Among 12 crystals of three elements, we look for one whose Fermi velocity comes to 6.842 ×10⁵ m/s, allowing 0.200 ×10⁵ m/s. The Fermi velocity is obtained with HSE06 in VASP 6.6.1, candidate by candidate. The structures used here are those obtained from a preceding relaxation with r2SCAN.

The table below lists the mean atomic mass of each candidate, which is already known.

| candidate | mean atomic mass (u) |
|---|---|
| CuPd2Ge (Heusler) | 87.3 |
| VGaSe2 (R-3m) | 69.7 |
| AlGaRu2 (Heusler) | 74.7 |
| CuPd2Sn (Heusler) | 98.8 |
| InNiBi (half-Heusler) | 127.5 |
| InCuPd2 (Heusler) | 97.8 |
| TiMoN2 (R-3m) | 43.0 |
| VGaS2 (R-3m) | 46.2 |
| InNiSb (half-Heusler) | 98.4 |
| Si2GeB (C2/m) | 34.9 |
| AlGaCo2 (Heusler) | 53.6 |
| TiAlN2 (R-3m) | 25.7 |

Within crystals of three elements, earlier results show the Fermi velocity mostly rising as the mean atomic mass does, so that a higher mean atomic mass points to a higher Fermi velocity. This guides the selection. The search starts with InNiBi. Its Fermi velocity is 9.913 ×10⁵ m/s. With the last value too high, CuPd2Ge is taken next, as its mean atomic mass (87.3 u) is lower. The calculation yields 10.390 ×10⁵ m/s. Contrary to the rule of thumb, CuPd2Ge lies further from the target than the previous candidate. The mean atomic mass alone does not decide the outcome, and the search goes on. Being too high, the value points to a lower mean atomic mass. Accordingly, Si2GeB (34.9 u) is calculated next, giving 9.704 ×10⁵ m/s. Above the target as it is, this result calls for a crystal with a lower mean atomic mass. The choice falls on TiAlN2, with 25.7 u, which gives 6.744 ×10⁵ m/s. Here the target of 6.842 ×10⁵ m/s is met, and the crystal in question has been found after four runs.